Target volume per atom within crystals of space group P6_3: candidate search

Which of 10 crystals of space group P6_3 has a volume per atom of 26.384 Å³, within 0.300 Å³? Candidates are calculated one after another with PBEsol in VASP. For each candidate, the known mean atomic mass is given in the following table.

```
candidate  mean atomic mass (u)
KAlSiO4                   22.59
La3AgSiS7                 64.76
Ge3As4                    73.94
KGaGeO4                   35.06
CsNaBeF4                  34.41
GeSnO4                    42.56
KIO3                      42.80
KGaSnO4                   41.65
KScSiO4                   25.16
La3AgGeS7                 68.47
```

In choosing among the candidates, use is made of the observation that, for crystals of space group P6_3, a higher mean atomic mass mostly goes with a larger volume per atom.

A volume per atom of 15.821 Å³ is obtained for KGaGeO4, the first candidate. Too low. A higher mean atomic mass is chosen next, that of Ge3As4 (73.94 u), which yields 26.255 Å³. This matches 26.384 Å³ within the tolerance, so the search is concluded with this crystal.